ScGaN2 (Fd-3m): finding the thickness of a film with (001) faces that gives a chosen band gap

For ScGaN2 (Fd-3m), the band gap depends on the thickness of a film with (001) faces. Runs with PBEsol in VASP 6.6.1 are used to find where it equals 1.326 eV, within 0.010 eV. Only the settings 4.4, 6.5, 8.7 and 10.9 Å can be computed.

We begin at 10.9 Å. The result is 1.259 eV. With the first run at the edge of the range and its value too low, one side of the range is closed. The next run is at 8.7 Å. Its value is 1.319 eV. This meets the target of 1.326 eV within the tolerance. The search stops after two runs.